Question for this entry: which of the 13 lead-doped crystals reaches a substitution energy of 6.0 eV (within 0.2 eV)? Each candidate gets its own PBEsol calculation in VASP 6.6.1. I collected the distance to the site's neighbours of the candidates from earlier calculations:

```
candidate,crystal structure,defect,mean distance to neighbours (Å)
Mn2CoNiSb2,R3m,"Pb-doped, cell of 24 atoms",2.579
Nb3Bi,Pm-3n,"Pb-doped, cell of 32 atoms",2.965
ScAlGa2N4,Pm,"Pb-doped, cell of 32 atoms",2.264
GaInCu2Se4,I-4,"Pb-doped, cell of 32 atoms",2.871
LaCrO3,R-3c,"Pb-doped, cell of 40 atoms",2.705
Sc3InN4,R-3m,"Pb-doped, cell of 32 atoms",2.317
Au5Sn,R32,"Pb-doped, cell of 24 atoms",2.989
ScSbTe3,–,"Pb-doped, sheet, cell of 20 atoms",3.161
Bi2SbSe3,P-3m1,"Pb-doped, cell of 24 atoms",3.071
GaAl3N4,P-42m,"Pb-doped, −3% biaxial strain in the (001) plane, cell of 32 atoms",2.219
ScBiO3,R3c,"Pb-doped, cell of 30 atoms",2.333
LiBi,P4/mmm,"Pb-doped, cell of 32 atoms",3.222
BaCuSi2P3,P2_1/m,"Pb-doped, cell of 28 atoms",2.628
```

From what I have seen before for lead-doped crystals, the substitution energy tends to fall as the distance to the site's neighbours rises. I pick candidates on that basis.

1. First run: Pb-doped Au5Sn, with a substitution energy of 0.6 eV.
2. That is too low, so next is a crystal with a smaller distance to the site's neighbours: Pb-doped ScAlGa2N4, at 2.264 Å. It gives 6.0 eV.

This is within tolerance, so the search ends here after two runs.